We look for a volume per atom of 29.952 Å³, to within 0.700 Å³, among 9 crystals of space group C2/m, calculating the candidates one by one with r2SCAN+D3(BJ) in VASP. For every candidate we already know the mean atomic mass, given in the following table.

\begin{tabular}{lr}
\hline
candidate & mean atomic mass (u) \\
\hline
ScB3N4 & 17 \\
SnH4N2F2 & 21 \\
TaPt2Te6 & 149 \\
TaPt2S6 & 85 \\
Bi2Sb4Te3Se6 & 117 \\
Pt3SnS8 & 80 \\
TaPt2Se6 & 116 \\
ZrTi2Te2Se4 & 84 \\
ZrHfSe4 & 98 \\
\hline
\end{tabular}

Within crystals of space group C2/m, earlier results show the mean atomic masses and volumes per atom mostly rising together, with a higher mean atomic mass usually meaning a larger volume per atom. This is what guides our choice. Starting with ZrHfSe4, we get 25.299 Å³. The result is below the target, so we pick a crystal with a higher mean atomic mass. Bi2Sb4Te3Se6, at 117 u, gives 29.487 Å³. With this result inside the tolerance, the search has found its crystal after two runs.